I was looking for one among 11 crystals of space group I-42d with a volume per atom of 15.2 Å³, to within 0.4 Å³. Each candidate was calculated in turn in VASP 6.6.1 using rSCAN.

Here is the mean atomic mass for each candidate, which was known beforehand.

```
candidate	mean atomic mass (u)
LiGaSe2	58.65
SiPbP2	74.31
CaPbP2	77.31
LiGaS2	35.20
MgSiP2	28.58
LiAlTe2	72.28
LiGaTe2	82.97
LiInTe2	94.24
MgPbP2	73.36
SiO2	20.03
InAgSe2	95.16
```

Among crystals of space group I-42d, earlier results showed mean atomic mass and volume per atom mostly rising together: a higher mean atomic mass usually meant a larger volume per atom. This guided the choice.

I started with MgPbP2, which gave 26.4 Å³. Since the value was too high, I went for SiO2, with a lower mean atomic mass of 20.03 u. It came out at 14.9 Å³. With this crystal inside the tolerance, the search was complete after two runs.